We want to find the strain along [100] under uniaxial stress at which SnSiO4 (Cmmm) has a minimum direct gap of 1.41 eV, give or take 0.01 eV. The runs use PBE+D3 in SIESTA. We can run the calculation at -1, -0.5, 0, +0.5 and +1 %, and at no other setting.

We start at 0 % and obtain 1.45 eV. The value is above the target. With only one point we cannot tell the direction, so we try -0.5 % next and get 1.49 eV. The last two points, joined by a straight line, suggest about +0.50 %. We take the nearest available setting, +0.5 %, which gives 1.41 eV. That is close enough to the target of 1.41 eV, and the search stops after three runs.